Using PET-MAD-S 1.6 in UPET 0.3.1, we calculate the density of 10 crystals that contain magnesium one at a time until one reaches 2.936 g/cm³, within 0.200 g/cm³. Below we list the mean atomic mass of the candidates, known beforehand.

```
candidate             mean atomic mass (u)
MgZn2Se3 (P3m1)                         65
Mg2ZnCdSe4 (Cm)                         68
Mg2Sn (antifluorite)                    56
MgTl (CsCl type)                       114
Mg3ZnTe4 (P6_3mc)                       81
CaMgCuS3 (P-62m)                        37
MgHgTe2 (R-3m)                         120
MgAu4S6 (R-3m)                          91
Ca3MgC4N8 (R-3m)                        19
Mg3Zn6Cd3Se4S8 (Cm)                     57
```

For crystals that contain magnesium, earlier results link a higher mean atomic mass to a higher density in most cases. We let this steer the search. For Mg2Sn, our first candidate, the density is 3.612 g/cm³. Too high. A lower mean atomic mass should help, so we try CaMgCuS3 (37 u) and get 2.996 g/cm³. This crystal meets the requirement, and we end the search.